The biaxial strain in the (001) plane required for a set in-plane stress in CoNi2RuSi8 (P2/m)

Exercise: at which biaxial strain in the (001) plane does the in-plane stress of CoNi2RuSi8 (P2/m) reach -1.8 GPa, within 0.4 GPa? We answer this with PET-OMat-S calculations in UPET. Consider only -2.4, -1.2, +1.2 and +2.4 %, since runs at any other setting are not possible here.

A first calculation at +1.2 % gives 2.7 GPa. The current result is too high. It is known that more stretching needs more tensile stress. The search therefore moves to -2.4 %, which gives -3.3 GPa.

From the last two runs, a linear estimate gives -1.5 %. The run at the nearest setting, -1.2 %, yields -1.8 GPa. This meets the target of -1.8 GPa within the tolerance. The search ends after three runs.

The runs described above are listed below in the order in which they were made.

```
strain (%)  in-plane stress (GPa)
1.2                           2.7
-2.4                         -3.3
-1.2                         -1.8
```